Using CP2K with PBEsol, several runs were made to find the pressure at which Ge5SnN8 (R-3m) has a band gap of 1.76 eV, allowing a difference of 0.01 eV. Before these calculations, the crystal structures were relaxed with LDA, which is another method. It should be kept in mind that runs are possible only at 0, 2, 4 and 8 GPa.

A first run is made at 0 GPa, and it gives 1.60 eV. Since the first result was too low and it came from the setting at the very end of the range, the search had to move in the only direction left. This led to 2 GPa, which gave 1.68 eV.

A straight line through the last two runs reaches the target at about 4.0 GPa. The nearest setting available is 4 GPa, which gives 1.76 eV. This is within the tolerance of the target, so the search ends here.